Crystals of space group P-4m2: search for a given volume per atom

Among 15 crystals of space group P-4m2, we looked for a volume per atom of 16.8 Å³ to within 0.9 Å³, calculating one candidate at a time with PET-OMat-S in UPET 0.3.1. For each candidate, the mean atomic mass was known beforehand:

| candidate | mean atomic mass (u) |
|---|---|
| La2MnFeSi2 | 74 |
| GeC3 | 27 |
| Cd4TeSeS2 | 90 |
| V3Zn3Ga2N2 | 52 |
| Ba3Mg2Bi3 | 136 |
| Hf2NiPtGe2 | 126 |
| TaSiC2 | 58 |
| MnCdTe2 | 106 |
| Si2GeSn | 62 |
| BiVO4 | 54 |
| AlGa2InP4 | 51 |
| GaInN2 | 53 |
| LiAgSnAs2 | 77 |
| Hf8N5 | 115 |
| Mn3In2Co3 | 71 |

We used a trend from earlier results for crystals of space group P-4m2: those with a higher mean atomic mass mostly have a larger volume per atom. First calculated was LiAgSnAs2, with a volume per atom of 23.8 Å³. This was too high, so a crystal with a lower mean atomic mass came next: AlGa2InP4, whose mean atomic mass is 51 u. It gave 22.2 Å³. Since the result was too high, we chose GeC3, with a lower mean atomic mass (27 u). Its result was 8.7 Å³. The search ended without a match. Based on the results so far and the rule that guided the search, the wanted crystal should have had a mean atomic mass between 27 u and 51 u, but none of the untried candidates fell in that range. The closest result was that of AlGa2InP4, at 22.2 Å³.